Searching crystals of space group R-3m for a target minimum direct gap

Using HSE06 in VASP 6.6.1, the minimum direct gap is calculated candidate by candidate until one of the 12 crystals of space group R-3m comes within 0.2 eV of 1.0 eV. All structures were first relaxed with PBEsol, and these relaxed structures were used here. The mean atomic mass is already known for every candidate and is listed below.

<table>
<tr><th>candidate</th><th>mean atomic mass (u)</th></tr>
<tr><td>Bi4Te2Se</td><td>167</td></tr>
<tr><td>Pb5Te4Se</td><td>163</td></tr>
<tr><td>Cu2S</td><td>53</td></tr>
<tr><td>BaPbCl6</td><td>70</td></tr>
<tr><td>NaLaS2</td><td>57</td></tr>
<tr><td>Na5BrCl4</td><td>34</td></tr>
<tr><td>KLuTe2</td><td>117</td></tr>
<tr><td>AgHF2</td><td>37</td></tr>
<tr><td>YOF</td><td>41</td></tr>
<tr><td>RbLuS2</td><td>81</td></tr>
<tr><td>AlCuO2</td><td>31</td></tr>
<tr><td>SiGe5N8</td><td>36</td></tr>
</table>

Earlier results for crystals of space group R-3m show that those with a higher mean atomic mass mostly have a smaller minimum direct gap. This guides the choice of candidates.

The search begins with SiGe5N8, which gives 3.5 eV. Too high. The search turns to KLuTe2, whose mean atomic mass of 117 u is higher, and finds 3.1 eV. With the result too high, Bi4Te2Se follows, having a higher mean atomic mass of 167 u. It gives 0.2 eV. By a linear estimate from the last two results, the target corresponds to a mean atomic mass of about 153 u. Among those left, Pb5Te4Se is nearest with 163 u. It gives 1.0 eV. This crystal is the one that was looked for, found after four runs.